## Finding the thickness of a film with (11-20) faces at which FeMo2 (CdI2 type) reaches a target density of states near the Fermi level

The aim of this numerical experiment is to find the thickness of a film with (11-20) faces at which the density of states near the Fermi level of FeMo2 (CdI2 type) reaches 1.301 states/eV per atom, within 0.020 states/eV per atom, using PBEsol calculations in VASP. Runs are available at 4.3, 6.5, 8.7 and 10.9 Å and at no other setting.

We begin at 10.9 Å, where the calculation yields 0.851 states/eV per atom.

The extreme setting used in the first run produced a value that was too low, which leaves only one side of the range open. The run with 6.5 Å follows and gives 1.017 states/eV per atom.

Moving on in the same direction, as the last step did not go far enough, we calculate at 4.3 Å and obtain 1.298 states/eV per atom.

That is close enough to the target, so the search stops at this point, having taken three runs.